This search looks for the pressure at which the density of AlBN2 (P-6m2) equals 2.44 g/cm³ within 0.01 g/cm³. Each run is a PET-MAD-S 1.6+D3(BJ) calculation in UPET 0.3.1. In this workflow I am limited to the settings 0, 1.5, 3 and 4.5 GPa.

The first run, at 0 GPa, gives 2.14 g/cm³. So far the result has been too low. Pressure raises the density, which is why I chose 1.5 GPa for the next run. The result was 2.27 g/cm³.

From the last two runs, a linear estimate gives roughly 3.5 GPa. I use 3 GPa, as close as the settings allow, and get 2.36 g/cm³. A straight line through the last two runs reaches the target at about 4.3 GPa. The nearest available setting is 4.5 GPa, which gives 2.44 g/cm³. This result is close enough to the target of 2.44 g/cm³, and I end the search after four runs.